### A target density of states near the Fermi level among crystals of space group R-3m that contain tin

Using the unnamed code and r2SCAN, the density of states near the Fermi level of 9 crystals of space group R-3m that contain tin is calculated one candidate at a time until a value of 0.23 states/eV per atom within 0.02 states/eV per atom is found. All structures had previously been relaxed using PBE.

Known values of mean atomic mass for all candidates are given in the following table.

```
candidate,mean atomic mass (u)
Co3Cu3Sn2,75.6
Cu3Pd3Sn2,93.4
GeSn,95.7
AgAuPdSn,132.5
Ni3Sn,73.7
Ni3Cu3Sn2,75.5
Cu3Ag3Sn2,94.0
Ag3Au3Sn2,144.0
Co3Ag3Sn2,92.2
```

The choice is guided by earlier results for crystals of space group R-3m that contain tin, in which a higher mean atomic mass mostly came with a lower density of states near the Fermi level.

The density of states near the Fermi level of Ni3Cu3Sn2, taken first, comes out as 0.42 states/eV per atom. As the last value lies above the target, Cu3Ag3Sn2, with a higher mean atomic mass of 94.0 u, follows. It yields 0.23 states/eV per atom. This is the crystal that was looked for. The search is concluded after two runs.